The density of In2Ge2O7 (Fd-3m) is to be brought to 6.773 g/cm³, within 0.020 g/cm³, by adjusting the biaxial strain in the (001) plane. All runs use r2SCAN in VASP. Calculations are available only at the following settings: -2, -1, 0, +1 and +2 %.

The first run, at 0 %, gives 6.968 g/cm³. At this stage the result is too high. It is known that stretching a crystal usually lowers its density. The search therefore moves to +2 %, where the value is 6.781 g/cm³. This lies within the tolerance, and the search ends here.